## Search for a given elastic constant C11 in crystals of three elements

Question: which of 10 crystals of three elements has an elastic constant C11 of 523 GPa, within 10 GPa? The elastic constant C11 is calculated with PBEsol in VASP, one candidate at a time. Earlier calculations already provide the volumes per atom of the candidates, shown here:

| candidate | structure | volume per atom (Å³) |
|---|---|---|
| Hf3PbB | Pm-3m | 19.052 |
| InCuSe2 | I-42d | 24.130 |
| Ti3AlN2 | P6_3/mmc | 11.679 |
| HfNiGe | P6_3mc | 15.178 |
| Fe3SnC | Pm-3m | 10.862 |
| In2AgN | P4/mmm | 23.868 |
| K3SbTe4 | I-43m | 37.053 |
| Zr2N2O | I4/mmm | 17.561 |
| Ga2TeSe2 | I4_1md | 28.172 |
| KMgSb | P4/nmm | 31.313 |

Among crystals of three elements, those whose volume per atom is larger have mostly shown a lower elastic constant C11 in earlier results. The search uses this as a guide. The first candidate, KMgSb, gives 56 GPa. To go up, the next choice is Fe3SnC, whose volume per atom of 10.862 Å³ is smaller. It gives 520 GPa. This is the crystal that was wanted, and the search ends.